At what pressure does the lattice parameter b of Si4GeSnO12 (C2) reach 4.704 Å, to within 0.020 Å? Calculations with PBEsol in VASP answer the question. The choice is limited, as the calculations can be carried out only at 0, 2, 4 and 8 GPa.

At 0 GPa, the starting point, the result is 4.903 Å. At this point the value is too high. It is well established that pressure usually shortens the lattice parameters, so 2 GPa is the sensible next step. It gives 4.788 Å. A linear estimate from the last two runs points to roughly 3.5 GPa, so the next run is at 4 GPa, the nearest available, giving 4.700 Å. The result is within the tolerance, so the search finishes after three runs.